The search runs over 13 crystals of the Cu3Au type that contain nickel. The target longitudinal speed of sound is 5.69 km/s, within 0.06 km/s. One candidate at a time gets a SevenNet-l3i5 calculation in SevenNet. First, the known values. Earlier calculations give each candidate's mean nearest-neighbour distance, as listed here.

```
candidate  mean nearest-neighbour distance (Å)
CoNi3                                    2.484
Ni3Si                                    2.473
TiNi3                                    2.550
FeNi3                                    2.502
NiIr3                                    2.681
Ni3Pd                                    2.580
GaNi3                                    2.529
Ni3Pt                                    2.581
MnNi3                                    2.518
Ni3Ir                                    2.544
Ni3Sb                                    2.634
ZrNi3                                    2.649
Ni3Sn                                    2.634
```

Earlier results give us a hint for crystals of the Cu3Au type that contain nickel. Those with a larger mean nearest-neighbour distance mostly have a lower longitudinal speed of sound. We let this guide the choice. We start with Ni3Pd. The result is 5.27 km/s. Below target. We go to GaNi3, with its smaller mean nearest-neighbour distance of 2.529 Å, and get 5.58 km/s. A linear estimate from the last two points says the mean nearest-neighbour distance should be about 2.511 Å. The closest remaining candidate is MnNi3, with 2.518 Å. Its result is 5.68 km/s. That is close enough to the target. This crystal is the one, and it took three runs to find.